Finding the pressure at which LiCoSeO (R3m) has the desired change in volume per atom

Calculations with PBEsol, run in VASP 6.6.1, are used to find the pressure that gives LiCoSeO (R3m) a change in volume per atom of −5.2 % within 0.3 %. Only the settings 1.5, 3, 4.5 and 6 GPa are available for runs.

The first run, at 6 GPa, gives −8.7 %. The first value, obtained at the extreme setting, falls short of the target. Only one side is left open, and the next run, with 4.5 GPa, gives −7.1 %.

By a linear estimate from the last two runs, the target lies near 2.7 GPa. The closest available setting, 3 GPa, gives −5.2 %. Since this is within the tolerance, the search is closed, having taken three runs in total.

The runs described above are tabulated here in chronological order.

| pressure (GPa) | change in volume (%) |
|---|---|
| 6 | −8.7 |
| 4.5 | −7.1 |
| 3 | −5.2 |